### A search among films that contain phosphorus for a given ionisation energy

An ionisation energy of 5.469 eV, within 0.070 eV, is to be found among 11 films that contain phosphorus. Calculations with PBEsol in ABINIT 10.8.3 are carried out for one candidate at a time.

Earlier calculations provide the band gap for every candidate. These values are collected in the following table.

```
candidate         crystal structure    film  band gap (eV)
Li4PCl(11-20)                  R-3m   8.4 Å          1.361
Al3GaP4(010)                     Cm   9.6 Å          1.671
Al2AsP(11-20)                   R3m   7.9 Å          1.159
AlGa2InP4(010)                   Cm   9.8 Å          1.511
Al2GaAs2P(11-20)               P3m1   7.9 Å          1.054
AlPO4(100)                      I-4   7.6 Å          3.739
GaP(110)                zinc blende  13.5 Å          0.839
Li3P(10-10)                P6_3/mmc  14.6 Å          0.306
RbTiPBr2(11-20)               P-6m2   4.2 Å          0.611
Ga3InP4(010)                     Cm   5.9 Å          0.381
BP(110)                 zinc blende  16.0 Å          0.277
```

For films that contain phosphorus, a larger band gap has mostly been found to go with a higher ionisation energy in earlier results, and the choice of the next candidate is guided accordingly. For the first candidate, Ga3InP4(010), the calculation gives 5.341 eV. A crystal with a larger band gap is needed because the last value is too low. The choice falls on RbTiPBr2(11-20) (band gap 0.611 eV), which gives 3.522 eV. Against the expectation from the rule of thumb, the value for RbTiPBr2(11-20) lies further from the target. It follows that the band gap is not all that matters, and further candidates are examined. Since the value falls short of the target, a candidate with a larger band gap is chosen, namely Al3GaP4(010) (1.671 eV). The calculation yields 5.720 eV. A straight line through the last two points meets the target at a band gap of about 1.550 eV. The candidate nearest to this among those left is AlGa2InP4(010) (1.511 eV), which gives 5.454 eV. This crystal is therefore the one that was sought, and the search ends.